At which share of Si replaced by Ge does the lattice parameter b of Ni2PtIrSi4 (Pm) attain 3.4668 Å, within a tolerance of 0.0020 Å? This question is addressed by MACE-MPA-0 calculations in MACE. In the present work, only the settings 0, 6.25, 12.5 and 25 % were accessible to calculation.

We begin at 12.5 %, which gives 3.4800 Å. Because the value is too high and one run alone does not reveal which way to proceed, a second calculation at 25 % is carried out. It returns 3.5035 Å.

A linear estimate from the last two runs gives about 5.5 %. The nearest setting that can be used is 6.25 %, yielding 3.4728 Å. A straight line through the last two runs reaches the target at approximately 2.6 %. The nearest available setting, 0 %, gives 3.4627 Å. Results for the neighbouring settings 0 % and 6.25 % lie on either side of the target of 3.4668 Å, and neither is within the tolerance. The best available setting is thus 0 %, which gives 3.4627 Å. Interpolating linearly between the two results yields an estimate of about 2.5 %.